## Matching a set change in volume per atom within point defects in crystals that contain selenium

For 13 point defects in crystals that contain selenium, the question is which one has a change in volume per atom of 1.925 %, give or take 0.200 %. The change in volume per atom of each candidate is calculated in turn with PBE+D3(BJ) in VASP.

Listed below is the distance to the site's neighbours of the candidates, as found in earlier calculations.

```
candidate,crystal structure,defect,mean distance to neighbours (Å)
Sn3Se2S4,P-3m1,25% I,3.09
HfSeS,P2/m,"I-doped, cell of 24 atoms",2.95
GaIn3Se4,P3m1,"Te-doped, cell of 32 atoms",2.80
Ga2In2Se3S,P3m1,25% Pb,2.94
Al2Se2BrCl,Pmm2,"12.5% Sb, −1.2% biaxial strain in the (001) plane",2.68
In4Se3S,P3m1,"Ga-doped, cell of 32 atoms",2.54
HfSn3Se6S2,P3m1,"P-doped, cell of 36 atoms",2.57
MoSe2,R3m,"As-doped, −0.75% biaxial strain in the (0001) plane, cell of 36 atoms",2.54
Sb4Te5Se,R-3m,"Zn-doped, cell of 30 atoms",2.90
ReMoSeS3,P3m1,"P-doped, −3% biaxial strain in the (0001) plane, cell of 24 atoms",2.45
Zr2Pt3Se8S2,P-3m1,"Cl-doped, cell of 45 atoms",2.72
HfSe2,CdI2 type,"Sn-doped, cell of 27 atoms",2.73
TaNb3Se4S4,P3m1,25% N,2.08
```

Guided by earlier results for point defects in crystals that contain selenium, the search assumes that a larger distance to the site's neighbours mostly means a larger change in volume per atom. Starting with Ga2In2Se3S with 25% Pb, the calculation gives -0.613 %. The result falls short of the target. Moving to a larger distance to the site's neighbours, the next candidate is Sn3Se2S4 with 25% I (3.09 Å), which gives 2.474 %. A straight line through the last two results puts the target at a distance to the site's neighbours of about 3.06 Å. Of the remaining candidates, I-doped HfSeS comes nearest (2.95 Å), and it gives 2.056 %. With this result, the search has found its crystal.